# Tuning the band gap of Ba2LaSbO6 (C2/m) through the pressure

The task was to set the pressure so that Ba2LaSbO6 (C2/m) had a band gap of 4.120 eV, within 0.020 eV. Calculations with PBEsol in VASP 6.6.1 answered it. The answer had to come from runs at 0, 3, 6 and 12 GPa. Those were the only settings allowed.

The search began at 0 GPa, which gave 3.973 eV. The first run sat at the edge of the available settings, and its value came out too low. That left one side to search. 6 GPa came next and gave 4.262 eV. We drew a straight line through the last two results. It hit the target near 3.1 GPa. We ran the closest setting, 3 GPa, and got 4.129 eV. This lay within the tolerance of the target, so we stopped.